A crystal with a maximum zone-centre phonon frequency without LO shift of 336 cm⁻¹ within 10 cm⁻¹ is sought among 10 crystals that contain fluorine. The calculations, performed one candidate at a time, employ PET-OMAD-S+D3(BJ) in UPET.

The table below lists the previously known mean atomic mass of each candidate.

| candidate | structure | mean atomic mass (u) |
|---|---|---|
| BaCdCl2F2 | R-3m | 60 |
| MgF2 | rutile | 21 |
| CsKPtF6 | F-43m | 53 |
| CsKNiF6 | F-43m | 38 |
| LiAsF6 | R-3 | 24 |
| SnBr2F2 | Cmmm | 63 |
| HfI2F2 | Cmmm | 94 |
| BaHgCl2F2 | R-3m | 74 |
| CsKPdF6 | F-43m | 44 |
| BeF2 | Ibam | 16 |

As earlier results for crystals that contain fluorine show, candidates whose mean atomic mass is higher usually have a maximum zone-centre phonon frequency without LO shift that is lower. The search is steered by this trend.

The initial candidate, MgF2, returns a maximum zone-centre phonon frequency without LO shift of 514 cm⁻¹.

This result is too high, so a crystal with a higher mean atomic mass is chosen next: CsKPdF6, with a mean atomic mass of 44 u. It gives 585 cm⁻¹.

Contrary to the rule of thumb, CsKPdF6 moved the result away from the target. Evidently the mean atomic mass does not account for everything, and the search goes on. With the result too high, SnBr2F2 is selected for its higher mean atomic mass (63 u). Its calculated value is 426 cm⁻¹.

From a straight line through the last two results, a mean atomic mass of about 74 u is expected to meet the target. The remaining candidate nearest to this is BaHgCl2F2, at 74 u, giving 331 cm⁻¹.

With this result, the desired crystal has been found after four runs in total.